The question was which of 11 crystals of space group Immm had a density of 2.143 g/cm³, within 0.200 g/cm³. It was answered by PBE calculations in VASP, one candidate after another. The mean atomic mass of every candidate was already known and is listed below.

```
candidate,mean atomic mass (u)
IrSi2Ge2,79
RbAl2W3,115
Ta2Mo,153
Ti2RuC3,39
Zn2SnN2,55
RbTlS,107
Al3Pd,47
Si2N,23
LiH2,3
ScGa2N3,38
ScGa5S,61
```

In earlier results for crystals of space group Immm, those with a higher mean atomic mass mostly also had a higher density, and this trend guided the search.

RbAl2W3 was taken as the first candidate. Its density was 7.915 g/cm³. Being too high, this pointed to a crystal with a lower mean atomic mass. The choice was ScGa2N3, with 38 u, and it gave 6.002 g/cm³. This was too high, so a crystal with a lower mean atomic mass came next: LiH2, with a mean atomic mass of 3 u. It gave 0.750 g/cm³. From the last two results, a straight line pointed to a mean atomic mass of about 12 u. The remaining crystal closest to this was Si2N, with 23 u. Its result was 2.077 g/cm³. This was the crystal that had been looked for, and the search ended after four runs.